### Finding a target electron affinity among single layers

This search covers 11 single layers. The target is an electron affinity of 3.83 eV, within 0.08 eV. We run PBE in GPAW 26.7.0 with local orbitals for one candidate at a time.

For each candidate, the band gap is known from earlier work. Here are the values.

| candidate | band gap (eV) |
|---|---|
| ZrSnSe2S2 | 0.000 |
| GeS | 1.776 |
| PbO | 2.462 |
| Cd2AsI | 0.296 |
| GeTe | 0.912 |
| GeSe | 1.151 |
| CaBr2 | 5.002 |
| Mo3Te2Se4 | 1.270 |
| GeSnBi2Sb2Te8 | 0.649 |
| Bi4Te2Se3S | 0.835 |
| MoSe2 | 1.420 |

This rule holds for single layers in earlier results: if the band gap is larger, the electron affinity is mostly smaller. It guides the search.

The first candidate is Bi4Te2Se3S. The calculation gives 4.65 eV.

The value is above the target. So the next crystal should have a larger band gap. MoSe2 has 1.420 eV, and it gives 3.89 eV.

This matches the target of 3.83 eV. The search ends here.